## Screening crystals that contain aluminium for a chosen volume per atom

Task: among 13 crystals that contain aluminium, find one whose volume per atom is 24.135 Å³, within 0.600 Å³. Candidates are computed one after another. We use PET-OMat-S+D3(BJ) in UPET 0.3.1.

The mean atomic mass is known for all candidates. The table gives it.

```
candidate,structure,mean atomic mass (u)
Al6Ga2Te2Se3S3,P3m1,56
ScAl2Ga2N5,C2/m,31
AlIn3SbAsP2,Pm,79
Al4TeSeS2,P3m1,47
Al6Cd4SO12,I-43m,36
Al2Cu2Bi2S3Cl8,P6_3/m,58
LiAlSe2,I-42d,48
AlB3N4,P-6m2,14
Al7GaTe4Se4,R3m,68
Al5BiSb4,R3m,83
Rb2Al2Sb2O7,P-3m1,45
AlCuBr2Cl2,Cm,54
Al4SbP3,Amm2,40
```

The choice rests on earlier results for crystals that contain aluminium. There, a higher mean atomic mass mostly comes with a larger volume per atom.

We start with AlIn3SbAsP2. The result is 26.989 Å³. This is too high. So a crystal with a lower mean atomic mass comes next. That is Al2Cu2Bi2S3Cl8, with a mean atomic mass of 58 u. It gives 24.967 Å³. The linear estimate from the last two results is a mean atomic mass of about 49 u. The closest remaining candidate is LiAlSe2, with 48 u. Its result is 22.477 Å³. The value falls short of the target. We pick a higher mean atomic mass. AlCuBr2Cl2 has 54 u and yields 22.991 Å³. The value is too low. We choose Al6Ga2Te2Se3S3, whose mean atomic mass is higher, at 56 u. It returns 24.608 Å³. This crystal is the one we were looking for. The search ends.